The task is to pick from 10 crystals of space group I-4m2 that contain germanium one whose band gap is 0.6 eV, to within 0.1 eV. I run PBE calculations in GPAW for one candidate after another.

Earlier calculations give the volume per atom of each candidate, as listed below.

| candidate | volume per atom (Å³) |
|---|---|
| ZrHfGe2O8 | 12.071 |
| Si4GeSn | 23.287 |
| Ti3Pt3SiGe2 | 17.629 |
| Ge4SnC5 | 13.069 |
| GeSnO4 | 12.491 |
| Ge2Pb3C | 28.098 |
| GeSn3C2 | 20.233 |
| GePb3C2 | 23.518 |
| ScInGeSe4 | 24.666 |
| Si5Ge | 21.017 |

Among crystals of space group I-4m2 that contain germanium, a larger volume per atom has mostly gone with a smaller band gap in earlier results, and this guides my choice.

My first choice is GePb3C2, which gives 0.0 eV.

To bring the value up I need a smaller volume per atom, so I calculate Si5Ge (21.017 Å³) and find 0.6 eV.

This crystal is the answer, and I need no further candidates.